## Searching over the biaxial strain in the (0001) plane for a wanted in-plane stress of Na2TaNbO6 (R3)

This search concerns Na2TaNbO6 (R3). We want its in-plane stress to come to 6.624 GPa, within 0.800 GPa, by choosing the biaxial strain in the (0001) plane. Each setting is calculated with r2SCAN in the unnamed code. The runs are limited to -3, -1.5, +1.5 and +3 %.

We start at -3 %. The result is -8.615 GPa.

The result so far is too low. We know that more stretching needs more tensile stress. So the next run uses -1.5 %. It gives -4.098 GPa.

A straight line through the last two runs reaches the target at about +2.1 %. The nearest available setting is +1.5 %. It gives 3.876 GPa.

Draw a straight line through the last two results. It meets the target near +2.5 %. The closest setting we can use is +3 %, which gives 7.102 GPa.

The value lies within the tolerance. We stop after four runs.